The aim is to identify, among 12 crystals that contain silicon, a crystal with a minimum direct gap within 0.1 eV of 1.4 eV. The minimum direct gap is obtained with LDA in GPAW 26.7.0 for a single candidate at a time. These calculations start from structures that had been relaxed with r2SCAN.

Each candidate is listed below with its mean atomic mass, a quantity already known:

| candidate | structure | mean atomic mass (u) |
|---|---|---|
| SiO2 | R32 | 20.0 |
| Zn2SiSnO6 | P2_1/c | 37.4 |
| Ca3SiSe | Imma | 45.5 |
| SiSn3O8 | R-3 | 42.7 |
| Zn2SiSnO6 | R3 | 37.4 |
| SiGe3O8 | P2/m | 31.2 |
| Si2GeSnO8 | Imm2 | 31.3 |
| SiGeO4 | P6_3mc | 27.5 |
| Si3Ge3N8 | Cc | 29.6 |
| CsLaSi2O6 | P4/mmm | 42.4 |
| CdSiP2 | I-42d | 50.6 |
| ZrSi5C6 | P3m1 | 25.3 |

Within crystals that contain silicon, earlier calculations show that a smaller minimum direct gap mostly accompanies a higher mean atomic mass. Candidates are chosen with this in mind.

1. The first calculation concerns CdSiP2, and the result is 1.2 eV.
2. A lower mean atomic mass is called for, as the last value was too low. For Ca3SiSe, with a mean atomic mass of 45.5 u, the calculation gives 0.4 eV.
3. Against the expected tendency, Ca3SiSe lies further from the target. Evidently the mean atomic mass does not determine the result alone. The search proceeds. As the result falls short of the target, the next candidate should have a lower mean atomic mass. SiSn3O8, with 42.7 u, gives 1.4 eV.

This crystal therefore meets the requirement, and the search ends.